# Finding a target formation energy among crystals of space group P2/m

Which of these 10 crystals of space group P2/m has a formation energy of -1.8664 eV/atom, within 0.1000 eV/atom? Each candidate is calculated in turn, with r2SCAN in the unnamed code. Each candidate has a known mean nearest-neighbour distance from earlier work. The values are these:

\begin{tabular}{lr}
\hline
candidate & mean nearest-neighbour distance (Å) \\
\hline
ZnSnPb2Te4 & 3.07 \\
Fe3Co2Ni7 & 2.47 \\
Ca3Cu2HgO6 & 2.05 \\
TaNbSe5 & 2.46 \\
CsRbBi2F8 & 2.41 \\
ZrHf3O8 & 2.09 \\
BaMgCd4Sb4 & 2.95 \\
MgNbMo2 & 2.71 \\
ZrHfW2O8 & 2.00 \\
NaW2S4 & 2.49 \\
\hline
\end{tabular}

Among crystals of space group P2/m, earlier results link the two properties. When the mean nearest-neighbour distance is larger, the formation energy is mostly higher. The choice follows this.

For BaMgCd4Sb4, the first candidate, the calculation gives -0.4229 eV/atom. Since the result is too high, the next candidate has a smaller mean nearest-neighbour distance. This is NaW2S4, with 2.49 Å. Its result: -0.7314 eV/atom. The result is above the target. So the next pick is Ca3Cu2HgO6, with a smaller mean nearest-neighbour distance of 2.05 Å. It gives -1.8189 eV/atom. That is close enough to -1.8664 eV/atom. This crystal is the answer.